## Screening of crystals that contain lead for a specified degree of spin polarisation near the Fermi level

We sought to identify which of 8 crystals that contain lead has a degree of spin polarisation near the Fermi level of 25.1 %, to within 2.0 %, by calculating the degree of spin polarisation near the Fermi level of one candidate at a time with LDA in GPAW. All calculations were carried out on structures relaxed beforehand with PBE. Below, the candidates are listed together with their previously known mean atomic mass.

\begin{tabular}{lrr}
\hline
candidate & structure & mean atomic mass (u) \\
\hline
Fe2Co4SiPb & R-3m & 72.84 \\
SrRu2PbO6 & Imm2 & 59.30 \\
FePb & P2\_13 & 131.52 \\
HfRuPb2O6 & C2/m & 79.00 \\
CoRePb2O6 & I4/m & 75.55 \\
RuPbO3 & cubic perovskite & 71.25 \\
CaRu2PbO6 & I-42m & 54.54 \\
Co4GePb & P-6m2 & 85.93 \\
\hline
\end{tabular}

For crystals that contain lead, previous calculations indicate that those with a higher mean atomic mass mostly also have a higher degree of spin polarisation near the Fermi level, and the next candidate was chosen on this basis. For the first candidate, FePb, the calculation gave 57.0 %. Since the value was too high, Co4GePb was calculated next, its mean atomic mass of 85.93 u being lower. The result was 56.8 %. The result lies above the target. The next candidate, CaRu2PbO6, has a lower mean atomic mass (54.54 u) and gave 24.9 %. CaRu2PbO6, at 24.9 %, fulfils the criterion, and the search concluded after three runs.